The target is a density of 5.296 g/cm³ for ZnSiO3 (R32), within 0.008 g/cm³, and the variable to adjust is the biaxial strain in the (0001) plane. Each run was a calculation with PBEsol in VASP 6.6.1. In practice, runs were possible at the following settings and no others: -1.5, -1, -0.5 and 0 %.

A first run was made at −1.5 %, and the result is 5.386 g/cm³. It is known that stretching a crystal usually lowers its density. As the result up to this point was too high, this pointed towards −0.5 %, which gave 5.310 g/cm³. Since the last step did not go far enough, the next run was at 0 %, further on. The result is 5.271 g/cm³. None of the available settings met the tolerance. The target, 5.296 g/cm³, lies between the results for −0.5 % and 0 %, two neighbouring settings, and −0.5 % comes closest with 5.310 g/cm³. Drawing a straight line between the two results gives an estimate of about −0.32 % for the target.